# Searching among crystals that contain hafnium for a prescribed minimum direct gap

Which of 9 crystals that contain hafnium has a minimum direct gap of 0.958 eV, within 0.100 eV, is examined here with revPBE in the unnamed plane-wave code, the minimum direct gap being calculated for one candidate at a time. The mean nearest-neighbour distance of each candidate, known from earlier calculations, is listed in the following table.

| candidate | mean nearest-neighbour distance (Å) |
|---|---|
| HfO2 (Pbca) | 2.12 |
| KLaHf2O6 (P4/mmm) | 2.24 |
| HfO2 (fluorite) | 2.22 |
| HfO2 (P4_2/nmc) | 2.07 |
| HfGe5N8 (Pm) | 1.88 |
| KLaHf2S6 (P4/mmm) | 2.69 |
| Zr3HfS8 (P-4m2) | 2.56 |
| Zr3HfO8 (P-4m2) | 2.08 |
| HfO2 (rutile) | 2.11 |

Among crystals that contain hafnium, a larger mean nearest-neighbour distance has been found in earlier results to go mostly with a smaller minimum direct gap, and the selection was guided accordingly.

The first candidate is HfO2 (rutile), for which a minimum direct gap of 3.928 eV is obtained.

To lower the result, a crystal with a larger mean nearest-neighbour distance is selected: Zr3HfS8 (2.56 Å). Its calculation yields 0.919 eV.

This crystal is therefore the one that was sought, and the search was concluded after two runs.